# Band gap across crystals that contain tellurium: finding a match to the target

The question is which of 11 crystals that contain tellurium has a band gap of 0.39 eV, within 0.04 eV. The band gap is calculated for one candidate at a time with PBEsol in GPAW. Before these calculations, all structures had been relaxed with PBE.

The mean atomic mass, known beforehand for all candidates, is given in the table below.

```
candidate              mean atomic mass (u)
Mg4Te2SeS (P4/mmm)                    57.93
GaAuTe2 (R3m)                        130.47
Ge3Te2S (P-3m1)                       84.19
Mg2Cd2HgTe5 (P3m1)                   111.20
MgPb2Te2Se (P-3m1)                   128.81
Mn2ZnTe4 (spinel)                     97.95
ZnCd2TeSe2 (Imm2)                     95.96
Mg4Zn4Te7Se (Pm)                      83.18
Ga2In2Te3Se (Fmm2)                   103.86
ScCoTe (half-Heusler)                 77.16
Cu2HgSiTe4 (I-4)                     108.27
```

Earlier results for crystals that contain tellurium show that those with a higher mean atomic mass mostly have a smaller band gap, which helps guide the choice of the next candidate.

The first candidate is Mg4Zn4Te7Se, and its band gap comes out at 1.04 eV.

Being too high, this calls for a candidate with a mean atomic mass that is higher. MgPb2Te2Se, at 128.81 u, gives 0.39 eV.

This crystal fits the requirement, so no further candidates need to be checked.